**A crystal with a specified volume per atom from among crystals of space group Fmmm that contain oxygen**

Among 12 crystals of space group Fmmm that contain oxygen, we searched for one with a volume per atom of 13.61 Å³, within 0.20 Å³, calculating one candidate at a time with VASP at the PBE+U level. The following table lists the mean atomic mass, already known, for each of the candidates.

| candidate | mean atomic mass (u) |
|---|---|
| Ba2NaMn3O6 | 47 |
| Ba2VRuO6 | 52 |
| NaSr2Fe3O6 | 38 |
| KV3AgO7 | 34 |
| Ca2CdCo3O6 | 39 |
| Ba4In2Co2O9 | 61 |
| Sr4In2Co2O9 | 50 |
| Sr2CdNi3O6 | 47 |
| NaCa2Co3O6 | 31 |
| Ba2NaFe3O6 | 47 |
| KLiMn3O7 | 27 |
| Sr2LiFe3O6 | 37 |

In earlier results for crystals of space group Fmmm that contain oxygen, crystals with a higher mean atomic mass mostly had a larger volume per atom as well, which guides the selection here.

Calculated first, KLiMn3O7 has a volume per atom of 10.93 Å³. Being too low, this led us to a candidate with a higher mean atomic mass, namely Ca2CdCo3O6 (39 u), for which the calculation gives 13.51 Å³. This matches the target of 13.61 Å³ within the tolerance, so this crystal is the one in question.